### A search over the share of Sb replaced by Bi for a target volume per atom in V3Sb2 (R-3m)

The aim is a volume per atom of 19.440 Å³ for V3Sb2 (R-3m), within 0.080 Å³, by changing the share of Sb replaced by Bi. Each setting was calculated with PET-MAD-S 1.6, using UPET. One thing to be aware of is that the setting cannot be varied freely. Runs are possible at 0, 25, 50, 75 and 100 % and at no other values.

Starting at 25 %, the value is 18.041 Å³. That lies below the target, and from one run there is no way to know the right direction. So I checked 75 %, and it gives 18.811 Å³.

That step went the right way but not far enough, so the next run is at 100 %, further on. It gives 19.394 Å³. This is close enough to the target of 19.440 Å³, and the search ends after three runs.